Screening crystals that contain tantalum for a given elastic constant C33

An elastic constant C33 of 360.5 GPa, within 20.0 GPa, is sought among 14 crystals that contain tantalum. Candidates are calculated one after another with PET-MAD-S 1.6 in UPET.

For each candidate, the formation energy was calculated earlier. These values appear below.

| candidate | formation energy (eV/atom) |
|---|---|
| Ti4TaC2N3 (R3m) | -1.5181 |
| Ta2NbCN2 (P-6m2) | -1.0713 |
| Ta5NbC6 (P-3m1) | -0.7269 |
| Ta2WN3 (P-62m) | -1.0250 |
| TaNbCN (P321) | -0.8279 |
| HfTaNbN3 (I4mm) | -1.4075 |
| Ta2NbW5 (I4/mmm) | -0.0664 |
| Ta4CN2 (I4/mmm) | -0.9187 |
| TiTaSi2 (R-3m) | -0.3126 |
| TaAl6Cu (P4/mmm) | -0.1459 |
| Ta4Cu3 (P6/mmm) | 0.0202 |
| TiTa3C3 (R3m) | -0.7951 |
| TaAl3 (I4/mmm) | -0.3797 |
| TaP (P-62m) | -0.3297 |

Among crystals that contain tantalum, a higher formation energy mostly goes with a lower elastic constant C33, according to earlier results. The search made use of this.

1. The search starts with HfTaNbN3. The result is 426.3 GPa.
2. This exceeds the target. Ta2NbCN2 is chosen next, since its formation energy of -1.0713 eV/atom is higher. The result is 661.9 GPa.
3. For Ta2NbCN2, the value went the wrong way. So the formation energy alone does not decide the result. The search goes on. We are too high, which points to a crystal with a higher formation energy. With -0.3126 eV/atom, TiTaSi2 fits, and it gives 167.0 GPa.
4. A straight line through the two latest results points to a formation energy near -0.6092 eV/atom. Ta5NbC6 has a formation energy of -0.7269 eV/atom, the closest among those left. The result is 360.5 GPa.

The crystal meets the condition. The search took four runs.